To find the biaxial strain in the (0001) plane at which CoNiSi4 (R-3m) has a mean nearest-neighbour distance of 2.2942 Å (within 0.0008 Å), I did a series of PBE runs with SIESTA 5.4.2. We can run at -2.4, -1.6, -0.8 and 0 %, but not at anything in between or beyond those.

Starting at −0.8 %, I obtained 2.3049 Å. Because stretching a crystal usually moves its atoms apart, a value that is too high tells you which side of the range to search. I therefore went to −1.6 % and got 2.2997 Å. Going by a straight line through the two most recent runs, the target should lie near −2.45 %. I used the nearest available setting, −2.4 %, which gave 2.2940 Å. That falls within the tolerance, so no further runs were needed.